We searched for the biaxial strain in the (001) plane that brought the mean nearest-neighbour distance of HfTiN2 (C2) to 2.170 Å, within 0.002 Å, using PBEsol calculations in the unnamed plane-wave code. Runs were limited to -2.4, -1.2, 0, +1.2 and +2.4 %, and the answer was sought among these settings only.

At 0 %, the first calculation gave 2.150 Å.

The next setting followed from physics: stretching a crystal usually moves its atoms apart. As the value was too low, we ran +1.2 %, which gave 2.160 Å.

A linear estimate from the last two runs put the target at about +2.4 %, so we ran at +2.4 %, the closest setting available. It gave 2.169 Å.

This was within the tolerance, and the search ended there.